# Which of the crystals that contain rhodium reaches a target Debye temperature

This brief searches 12 crystals that contain rhodium for one whose Debye temperature is 398.7 K, to within 9.0 K. Each candidate is calculated in turn with PET-OMAD-S, using UPET. Earlier calculations give the volume per atom for every candidate, as shown in the table.

| candidate | structure | volume per atom (Å³) |
|---|---|---|
| ZnAlRh2 | P4/mmm | 13.1 |
| LuRh3B | Pm-3m | 14.0 |
| Sc2AgRh | P4/mmm | 17.5 |
| Ta2Rh | I4/mcm | 16.6 |
| NbAl7Rh3W | P312 | 14.8 |
| TaNbRh6 | P4/mmm | 14.2 |
| Al3NiRhRu | P4mm | 12.7 |
| Pd3Rh | Cu3Au type | 14.3 |
| V3Rh12Sb | Im-3m | 13.6 |
| Pt3Rh | Cu3Au type | 14.6 |
| RhRu3 | Cu3Au type | 13.4 |
| RhRu | P-3m1 | 13.4 |

The choice here is guided by earlier results for crystals that contain rhodium: a larger volume per atom mostly comes with a lower Debye temperature.

1. Calculating RhRu3 first gives a Debye temperature of 566.1 K.
2. Too high. A larger volume per atom should help, so Ta2Rh (16.6 Å³) comes next and yields 247.6 K.
3. A linear estimate based on the last two results points to a volume per atom of about 15.1 Å³, and NbAl7Rh3W, the nearest remaining candidate at 14.8 Å³, yields 400.7 K.

With this result, the search has found its crystal after three runs.